### Searching crystals of four elements for a target elastic constant C12

We want to find, among 13 crystals of four elements, one with an elastic constant C12 of 13 GPa, give or take 3 GPa. Candidates are calculated one after another with PET-OMat-S+D3(BJ) in UPET. The volume per atom of each candidate is already known from earlier calculations and is listed below.

```
candidate    structure  volume per atom (Å³)
Zn2BeSeS2         P3m1                18.616
Cd3TeSeS          P3m1                29.363
BaZr2PbO6       P4/mmm                14.684
WMoTe2Se2        P-6m2                21.962
AlIn3Sb3P          R3m                30.897
WMoTe2S2         P-6m2                20.532
W2Mo2Te3Se5       P3m1                21.502
LuCuBiI           P3m1                29.247
YScGa2N4           I-4                13.653
Cs2SnPbCl6        P4/m                34.636
Hf2BrN2Cl          R3m                17.522
Mo2TeSeS2          R3m                19.414
K4PbCS             R3m                34.916
```

In earlier work on crystals of four elements, the elastic constant C12 has generally been lower where the volume per atom is larger, so we pick candidates with that in mind. Starting with YScGa2N4, the result is 117 GPa. The result is too high. Choosing a larger volume per atom, we take K4PbCS, whose volume per atom is 34.916 Å³, and get 13 GPa. This crystal is the one sought, which ends the search after two runs.